### Which share of Sn replaced by Ge gives SnSe (rock salt) the wanted volume per atom

At which share of Sn replaced by Ge does the volume per atom of SnSe (rock salt) reach 24.22 Å³, within 0.30 Å³? We answer this with r2SCAN+rVV10 calculations in VASP. Only the settings 0, 25, 50, 75 and 100 % can be computed, and the search is restricted to them.

The search begins at 100 %, which gives 21.71 Å³. Run one was made at the edge of the available settings. Its value was too low, which leaves settings on one side only. Setting 50 % comes next and gives 24.35 Å³. With this, the target is met and the search is complete.